Adjusting the biaxial strain in the (001) plane to reach a required density of ZrHf2TiO8 (P-42m)

For ZrHf2TiO8 (P-42m), the biaxial strain in the (001) plane is sought at which the density comes to 7.951 g/cm³ (within 0.010 g/cm³). Calculations with PET-OMat-S in UPET 0.3.1 were used for this. The available settings are limited to -1.5, -0.75, 0, +0.75 and +1.5 %.

A first calculation was made at +1.5 %, giving 7.731 g/cm³. The value so far is too low. Since stretching a crystal usually lowers its density, the next run uses +0.75 %, which gives 7.807 g/cm³.

A linear estimate from the last two runs puts the target at about -0.67 %. The closest setting available, -0.75 %, was used and gives 7.952 g/cm³. With 7.952 g/cm³ at -0.75 %, the target of 7.951 g/cm³ is met. In total, three runs were needed.

The runs are summarized in the following table, in chronological order.

```json
[
  {"strain (%)": 1.5, "density (g/cm³)": 7.731},
  {"strain (%)": 0.75, "density (g/cm³)": 7.807},
  {"strain (%)": -0.75, "density (g/cm³)": 7.952}
]
```